## Elastic constant C13 across crystals of space group P-4m2

The question is which of 11 crystals of space group P-4m2 has an elastic constant C13 of 41 GPa, within 1 GPa. I calculated the elastic constant C13 for one candidate at a time, with PET-OMAD-S in UPET 0.3.1.

I looked up the mean nearest-neighbour distance for each candidate in earlier calculations. The table below lists them.

| candidate | mean nearest-neighbour distance (Å) |
|---|---|
| Al2SbP | 2.47 |
| Cd4Te3Se | 2.75 |
| Si5Ge6Pb | 2.43 |
| Zn4Te3Se | 2.57 |
| GaInAs2 | 2.51 |
| Be4Te3Se | 2.37 |
| Ga4AsP3 | 2.37 |
| Zn6Te5Se | 2.59 |
| HgCdSe2 | 2.64 |
| GaInP2 | 2.42 |
| GaInN2 | 2.02 |

Among crystals of space group P-4m2, a larger mean nearest-neighbour distance mostly goes with a lower elastic constant C13. That is what earlier results show. It guided my choice here. The first candidate is Be4Te3Se. Its elastic constant C13 comes out as 43 GPa. The result is above the target. I moved to a crystal with a larger mean nearest-neighbour distance, GaInP2 with 2.42 Å. It comes out at 55 GPa. GaInP2 took the result further from the target. That shows the mean nearest-neighbour distance is only a rough guide. Being too high, this pointed to a crystal with a larger mean nearest-neighbour distance. The choice was GaInAs2, with 2.51 Å, and it gave 45 GPa. The last two results, on a straight line, reach the target at a mean nearest-neighbour distance near 2.55 Å. Among the candidates left, Zn4Te3Se is nearest with 2.57 Å. It comes out at 41 GPa. That settles it, after four runs in total.